Here the biaxial strain in the (110) plane is varied until the electron mean free path at 300 K of Au (fcc) comes to 37.1 nm, allowing 0.3 nm either way. Each run is a PBEsol calculation in the unnamed plane-wave code. Of all the settings one might want, only -1.5, 0, +1.5 and +3 % can actually be computed.

At 0 % the result is 36.2 nm. This is too low. One run does not show which direction to move in, so the second run is at +3 %, giving 30.8 nm. Since the value moved away from the target, the next run is at -1.5 %, in the opposite direction. It gives 37.0 nm. So -1.5 % does the job, giving 37.0 nm. That took three runs altogether.